### Screening crystals that contain sulfur for a target minimum direct gap

The goal is a minimum direct gap of 2.683 eV, to within 0.090 eV, among 11 crystals that contain sulfur. Candidates are calculated one after another with PBEsol in FLEUR. Structures were relaxed beforehand with LDA. For all candidates, the mean atomic mass is known in advance:

| candidate | mean atomic mass (u) |
|---|---|
| Pb4Te2SeS (R3m) | 149.38 |
| CaZnSeS (P3m1) | 54.12 |
| BaCuSF (P4/nmm) | 62.98 |
| Pb4Te2SeS (C2/m) | 149.38 |
| MgZn2S3 (P3m1) | 41.87 |
| Na2S (antifluorite) | 26.01 |
| Sc2SeS2 (I-4m2) | 46.60 |
| Mg2TeS (P3m1) | 52.07 |
| Ca2TeS (P-6m2) | 59.95 |
| CdS (wurtzite) | 72.23 |
| LiBS2 (P3m1) | 20.47 |

Guide for the choice: in earlier results for crystals that contain sulfur, the minimum direct gap was mostly smaller where the mean atomic mass was higher.

MgZn2S3 comes first and gives 2.409 eV. Below the target. Next is Na2S, whose mean atomic mass is lower at 26.01 u, with a result of 2.607 eV. The target is met by Na2S, at 2.607 eV, found after two runs.